Matching a set Fermi velocity among crystals of space group Pmmm

Target: a Fermi velocity of 2.5 ×10⁵ m/s, within 0.1 ×10⁵ m/s, among 12 crystals of space group Pmmm. Calculations run one candidate at a time, with PBEsol in GPAW. Known volume per atom of the candidates, taken from earlier calculations:

```
candidate  volume per atom (Å³)
Mn2NiPt                    13.3
AlGaCu                     16.0
ZrNbSiGe                   17.0
CoRuWMo                    13.6
TiIrSi2                    13.5
TaCoRhRu                   13.5
HfNi2W                     14.0
NbPtSi2                    14.4
TaCoRuMo                   14.0
AlCo2Pt                    12.3
Ti2AlGa                    15.5
VMoSi2                     13.4
```

Earlier results for crystals of space group Pmmm show that those with a larger volume per atom mostly have a higher Fermi velocity. This guides the choice. First candidate: NbPtSi2, with a Fermi velocity of 4.9 ×10⁵ m/s. That is too high, so the next candidate should have a smaller volume per atom: AlCo2Pt, with 12.3 Å³, which gives 2.3 ×10⁵ m/s. That is below the target, so the next candidate should have a larger volume per atom: Mn2NiPt, whose volume per atom is 13.3 Å³. It gives 3.9 ×10⁵ m/s. Ending the search here. From the results so far and the guiding rule, the wanted crystal should have its volume per atom between 12.3 Å³ and 13.3 Å³. No candidate left untried falls between these values. Closest so far: AlCo2Pt at 2.3 ×10⁵ m/s.